At which volume per atom does KBr (zinc blende) have a band gap of 4.77 eV, within 0.01 eV? This is determined with r2SCAN calculations in VASP 6.6.1. The available settings are limited to 47.164, 48.669, 50.174, 51.679 and 53.184 Å³. No other values can be run.

Run 1 is at 48.669 Å³: 4.89 eV. Above target, direction unknown. Next run at 51.679 Å³: 4.80 eV. The last two runs, joined by a straight line, meet the target at roughly 52.7 Å³. The next run is at 53.184 Å³: 4.76 eV. With this result inside the tolerance, the search ends. It took three runs.